The task is to pick, from 13 crystals of space group Pmm2 that contain selenium, one with a band gap of 0.424 eV, allowing 0.060 eV either way. The band gap of each candidate is calculated with PBE in Quantum ESPRESSO 7.5, one at a time. Earlier calculations already give the formation energy of each candidate, as listed in the following table.

```json
[
  {"candidate": "MgZn3Se4", "formation energy (eV/atom)": -0.8324},
  {"candidate": "YTlSeO", "formation energy (eV/atom)": -1.6590},
  {"candidate": "RbLaSeO", "formation energy (eV/atom)": -1.9922},
  {"candidate": "ScGeBiTe2Se2", "formation energy (eV/atom)": -0.5487},
  {"candidate": "Zn2Cd2Te2SeS", "formation energy (eV/atom)": -0.5281},
  {"candidate": "Cd2Hg2Te2SeS", "formation energy (eV/atom)": -0.3225},
  {"candidate": "Hf2SeN", "formation energy (eV/atom)": -1.0764},
  {"candidate": "ScGe2Bi3Te4Se4", "formation energy (eV/atom)": -0.3039},
  {"candidate": "MgCdSeS", "formation energy (eV/atom)": -0.9770},
  {"candidate": "HgPbSeS", "formation energy (eV/atom)": -0.2509},
  {"candidate": "TaVSe5", "formation energy (eV/atom)": -0.4106},
  {"candidate": "ZnBe2CdTeSe3", "formation energy (eV/atom)": -0.5726},
  {"candidate": "MgCd2HgSe4", "formation energy (eV/atom)": -0.6642}
]
```

For crystals of space group Pmm2 that contain selenium, earlier results show that the formation energy and the band gap mostly move in opposite directions, so that a higher formation energy goes with a smaller band gap. We used this trend to pick the next candidate. We begin the search with ScGeBiTe2Se2 and obtain a band gap of 0.000 eV. The result is below the target. Following the rule of thumb, we turn to a lower formation energy and try MgCdSeS (-0.9770 eV/atom), which gives 1.553 eV. If the result changes linearly with the formation energy through the last two points, the target lies at about -0.6656 eV/atom. We therefore take MgCd2HgSe4, whose formation energy of -0.6642 eV/atom is the closest left, and get 0.429 eV. This crystal fulfils the target of 0.424 eV. It is the one we were looking for, found after three runs.